To find the strain along [001] under uniaxial stress at which AlGa3O6 (Cm) had a volume per atom of 11.02 Å³, within 0.01 Å³, a series of GFN1-xTB calculations was run in tblite. Only the settings -1.5, -0.75, 0, +0.75 and +1.5 % were available for the runs.

A first run was made at 0 % and gave 11.06 Å³. Because stretching a crystal usually gives it more volume, and the value obtained so far was too high, the appropriate next setting was −1.5 %. It gave 10.98 Å³. Drawing a straight line through the last two results placed the target near −0.75 %. The closest setting available was −0.75 %, and it gave 11.02 Å³. Since this fell within the tolerance, the search stopped after three runs.

The runs were recorded as follows, listed in the order of execution.

| strain (%) | volume per atom (Å³) |
|---|---|
| 0 | 11.06 |
| −1.5 | 10.98 |
| −0.75 | 11.02 |